The target is a Fermi velocity of 2.85 ×10⁵ m/s for Fe2SeS (P-6m2), within 0.01 ×10⁵ m/s. The setting to vary is the pressure. Each run uses r2SCAN+SOC in the unnamed plane-wave code. Only the following settings can be computed: 0, 2, 4 and 6 GPa.

At 2 GPa, the first run yields 2.71 ×10⁵ m/s. Too low. A single run cannot show the direction. The next run is at 0 GPa. It yields 2.63 ×10⁵ m/s. A straight line through the last two runs reaches the target at about 5.5 GPa. The nearest available setting is 6 GPa. It gives 2.85 ×10⁵ m/s. This matches the target of 2.85 ×10⁵ m/s within the tolerance. The search ends after three runs.

Below is the complete list of runs, in the order in which they were done.

| pressure (GPa) | mean Fermi velocity (×10⁵ m/s) |
|---|---|
| 2 | 2.71 |
| 0 | 2.63 |
| 6 | 2.85 |